Calculations with LDA, run in CP2K, are used here to find which of 12 crystals of space group Imm2 has a minimum optical phonon frequency of 103.22 cm⁻¹, within a tolerance of 3.00 cm⁻¹, testing one candidate at a time. Here is the mean nearest-neighbour distance for each candidate, as found in earlier calculations.

```json
[
  {"candidate": "Al3SbAs2", "mean nearest-neighbour distance (Å)": 2.47},
  {"candidate": "GaB2P3", "mean nearest-neighbour distance (Å)": 2.01},
  {"candidate": "In3AsP2", "mean nearest-neighbour distance (Å)": 2.54},
  {"candidate": "In4BAsP4", "mean nearest-neighbour distance (Å)": 2.41},
  {"candidate": "Ga3BiAsP", "mean nearest-neighbour distance (Å)": 2.46},
  {"candidate": "AlIn2AsN2", "mean nearest-neighbour distance (Å)": 2.06},
  {"candidate": "In3BiAsP", "mean nearest-neighbour distance (Å)": 2.64},
  {"candidate": "Al3BiAsP", "mean nearest-neighbour distance (Å)": 2.46},
  {"candidate": "Si5Ge", "mean nearest-neighbour distance (Å)": 2.34},
  {"candidate": "Cd2HgTe2S", "mean nearest-neighbour distance (Å)": 2.67},
  {"candidate": "AlGaInP3", "mean nearest-neighbour distance (Å)": 2.38},
  {"candidate": "Si5Ge4C", "mean nearest-neighbour distance (Å)": 2.18}
]
```

In earlier results for crystals of space group Imm2, the mean nearest-neighbour distance and the minimum optical phonon frequency have mostly moved in opposite directions, so that a larger mean nearest-neighbour distance meant a lower minimum optical phonon frequency. The search follows this trend.

The calculation for Ga3BiAsP, the first candidate, gives 48.31 cm⁻¹. The result is below the target. Turning to a crystal with a smaller mean nearest-neighbour distance, we pick Si5Ge4C (2.18 Å) and get 74.70 cm⁻¹. Too low, so we move to a smaller mean nearest-neighbour distance. The choice is GaB2P3, whose mean nearest-neighbour distance is 2.01 Å, and its result is 139.99 cm⁻¹. Joining the last two results with a straight line points to a mean nearest-neighbour distance near 2.11 Å. The closest remaining candidate is AlIn2AsN2, at 2.06 Å, which yields 102.84 cm⁻¹. The calculation for AlIn2AsN2 gives 102.84 cm⁻¹, close enough to 103.22 cm⁻¹, and the search ends after four runs.